Which of the crystals of space group R-3c comes closest to a target volume per atom

Which of these 8 crystals of space group R-3c has a volume per atom of 9.830 Å³, give or take 0.500 Å³? One candidate at a time, WC calculations in SIESTA answer that. The mean atomic mass is already known for every candidate, as listed below.

\begin{tabular}{lr}
\hline
candidate & mean atomic mass (u) \\
\hline
ScAlO3 & 23.99 \\
SrZrO3 & 45.37 \\
Li2I3 & 78.92 \\
Rh2O3 & 50.76 \\
CuAu2Sn3 & 135.60 \\
YAlO3 & 32.78 \\
SrTiO3 & 36.70 \\
SrHfO3 & 62.82 \\
\hline
\end{tabular}

The choice is guided by a trend seen in earlier results for crystals of space group R-3c: a higher mean atomic mass mostly goes with a larger volume per atom.

First up is Rh2O3, which gives 10.534 Å³. With the last result too high, SrZrO3 follows (mean atomic mass 45.37 u, which is lower), and it gives 13.833 Å³. Against expectation, SrZrO3 lands further from the target, which shows that mean atomic mass isn't the only factor. To bring the value down, ScAlO3 is next, as its mean atomic mass is lower (23.99 u). The result is 9.469 Å³. Close enough: this is the crystal that was wanted.